### What biaxial strain in the (0001) plane gives In2TeSe (R3m) the volume per atom we are after

To find the biaxial strain in the (0001) plane at which In2TeSe (R3m) has a volume per atom of 31.520 Å³ (within 0.090 Å³), I did a series of PBE+D3(BJ) runs with VASP. I should mention that I'm limited to -4.5, -3, -1.5 and 0 %, and runs at any other setting aren't possible.

The first run, at 0 %, gave 32.105 Å³. So far the value had come out too high. As stretching a crystal usually gives it more volume, the sensible next step was -3 %, and that run gave 30.869 Å³. A straight line through the last two runs reaches the target at about -1.4 %. The nearest available setting is -1.5 %, which gave 31.487 Å³. That falls within the tolerance, so no further runs were needed.

The table below gathers all of those runs, in the order they were made.

| strain (%) | volume per atom (Å³) |
|---|---|
| 0 | 32.105 |
| -3 | 30.869 |
| -1.5 | 31.487 |